Adjusting biaxial strain in the (0001) plane to reach a chosen volume per atom for MoSiC2 (P3m1)

For MoSiC2 (P3m1), at which biaxial strain in the (0001) plane does the volume per atom come to 12.014 Å³ within 0.020 Å³? This is settled by PBE calculations in CP2K 2026.2. Only 0, +0.8, +1.6 and +2.4 % are on offer as run settings.

First run at 0 %: 11.746 Å³.
Because stretching a crystal usually gives it more volume, and the current value is too low, +0.8 % is the setting to try next. It gives 11.885 Å³.
By a linear estimate the target sits at about +1.54 %, so the next run is at the nearest available setting, +1.6 %. Result: 12.024 Å³.
That is near enough to 12.014 Å³. Search finished after three runs.